# Matching a target maximum atomic spin moment within films with (110) faces that contain nickel

Which of 12 films with (110) faces that contain nickel has a maximum atomic spin moment of 2.9 μB, within 0.1 μB? The maximum atomic spin moment is calculated for one candidate at a time with PBE in Quantum ESPRESSO. The following values of density of states near the Fermi level come from earlier calculations on the candidates.

| candidate | crystal structure | film | DOS within 0.2 eV of the Fermi level (states/eV per atom) |
|---|---|---|---|
| NiMoSi(110) | half-Heusler | 9.9 Å | 1.1 |
| Ni2Pd7(110) | – | 12 Å, Ni at the surface | 1.7 |
| NiPt(110) | – | 12 Å, Pt at the surface | 1.5 |
| MnInNi2(110) | Heusler | 6.4 Å | 0.7 |
| FeNi(110) | P4/mmm | 3.6 Å | 1.0 |
| MnNi2Ge(110) | Heusler | 4.1 Å | 0.7 |
| NiCu(110) | CsCl type | 10.0 Å | 1.4 |
| CoNiB(110) | Fmmm | 3.6 Å | 1.1 |
| Mn2NiAu(110) | P4/mmm | 8.3 Å | 0.5 |
| MnBeNi4Si2(110) | – | 8 Å, Be at the surface | 0.5 |
| MnNi2Sn(110) | Heusler | 6.4 Å | 0.6 |
| MnNi2(110) | I4/mmm | 7.5 Å | 1.1 |

The choice is guided by a trend seen in earlier results for films with (110) faces that contain nickel: those with a higher density of states near the Fermi level mostly show a smaller maximum atomic spin moment.

For the first candidate, NiMoSi(110), the result is 0.7 μB.

That is too low, so a crystal with a lower density of states near the Fermi level comes next: Mn2NiAu(110), whose density of states near the Fermi level is 0.5 states/eV per atom. It gives 3.8 μB.

Since the value is too high, the search turns to a higher density of states near the Fermi level, choosing MnInNi2(110) (0.7 states/eV per atom). It gives 3.7 μB.

The result is above the target. The next candidate, FeNi(110), has a higher density of states near the Fermi level of 1.0 states/eV per atom and gives 2.9 μB.

This crystal is the one that was looked for, so the search ends after four runs.